**Locating a desired density among crystals of three elements**

Which of 13 crystals of three elements comes to a density of 2.3 g/cm³, within 0.4 g/cm³? Calculations with AM05 in VASP 6.6.1, made one candidate at a time, answer this.

The search draws on the known mean atomic mass of each candidate, given in this table.

| candidate | mean atomic mass (u) |
|---|---|
| MnGaCo2 (Heusler) | 60.6 |
| AlAgS2 (P3m1) | 49.7 |
| TiVSi4 (F222) | 35.2 |
| BPO4 (I-4) | 17.6 |
| BaHgO2 (R-3m) | 92.5 |
| Al5AsP4 (Cm) | 33.4 |
| LaIr3Ge2 (P6/mmm) | 143.5 |
| VCu3Se4 (P-43m) | 69.7 |
| Ga2CdSe4 (I-4) | 81.1 |
| Ag2ClF (P4/mmm) | 67.5 |
| HfWN2 (C2/m) | 97.6 |
| MgZnSe2 (Imma) | 61.9 |
| Rb2PdC2 (P-3m1) | 60.3 |

Earlier results for crystals of three elements show that those with a higher mean atomic mass mostly have a higher density, and I used this to guide the choice.

A first calculation for MgZnSe2 gave 5.3 g/cm³.

As the result was above the target, the next candidate needed a lower mean atomic mass. TiVSi4, with 35.2 u, gave 4.5 g/cm³.

The value was too high. BPO4 has a lower mean atomic mass (17.6 u) and gave 2.7 g/cm³.

This crystal is the one that was sought, and the search ended after three runs.